**Adjustment of shear strain between [100] and [001] to reach a chosen mean nearest-neighbour distance for HfO2 (P4_2/nmc)**

Calculations with PBE in CP2K serve to establish the shear strain between [100] and [001] at which HfO2 (P4_2/nmc) attains a mean nearest-neighbour distance of 2.0505 Å, within 0.0005 Å. The available runs are restricted to the settings 0, +1.5, +3 and +4.5 %.

A first calculation at 0 % gives 2.0529 Å.

Because the initial run was made at the extreme setting and its value was too high, the search could continue in one direction only. At +1.5 % the value is 2.0505 Å.

This lies within the tolerance, and the search is complete after two runs.